**Finding the biaxial strain in the (100) plane at which PbTiO3 (P4mm) reaches a target band gap**

Target: a band gap of 3.33 eV for PbTiO3 (P4mm), within 0.01 eV. Setting to vary: biaxial strain in the (100) plane. Each value is calculated with GLLB-SC in GPAW 26.7.0. The structures used here come from an earlier relaxation with PBE. Runs are possible only at -2.4, -1.2, 0, +1.2 and +2.4 %.

We start at 0 %. The result is 3.42 eV.

The value is too high. We do not yet know the direction, so we try +2.4 %. This gives 3.51 eV.

From the last two runs, a linear estimate gives about -2.4 %. The closest setting we can use is -2.4 %. This gives 3.33 eV.

The tolerance is met, and no further run is needed.

The table sums up the runs. The rows follow the order of calculation.

```
strain (%)  band gap (eV)
0                    3.42
2.4                  3.51
-2.4                 3.33
```